This section asks which of 10 crystals that contain carbon reaches a density of 3.074 g/cm³, to within 0.400 g/cm³. Candidates are calculated one by one with PBE in GPAW 26.7.0. The following table lists the mean atomic mass, which is known for every candidate.

| candidate | structure | mean atomic mass (u) |
|---|---|---|
| Nb2Si2Ge3C | Fmm2 | 58.99 |
| Si2Ge2SnC | Imm2 | 55.36 |
| TaNbCN | P4/mmm | 74.97 |
| LaMn2Ge2C | P4/mmm | 67.68 |
| Ge7C | Amm2 | 65.05 |
| ZrHf7C8 | C2/m | 89.80 |
| TiTa2C3 | P-3m1 | 74.30 |
| Si2GeCO8 | P3 | 22.40 |
| WMoC | Pna2_1 | 97.27 |
| Nb2RuC | P6_3/mmc | 74.72 |

The choice of candidates rests on earlier results for crystals that contain carbon. In these, the density is mostly higher where the mean atomic mass is higher.

The first candidate, Nb2RuC, gives 8.938 g/cm³.

The result is above the target. The next candidate, Si2GeCO8, has a lower mean atomic mass of 22.40 u and gives 2.629 g/cm³.

A result that is too low calls for a higher mean atomic mass. The candidate Si2Ge2SnC has 55.36 u. It yields 4.675 g/cm³.

The search closes here without a result. The rule that guided it, applied to the values obtained, calls for a mean atomic mass from 22.40 u to 55.36 u. No untried candidate lies in that range. Of the crystals computed, Si2GeCO8 came closest, with 2.629 g/cm³.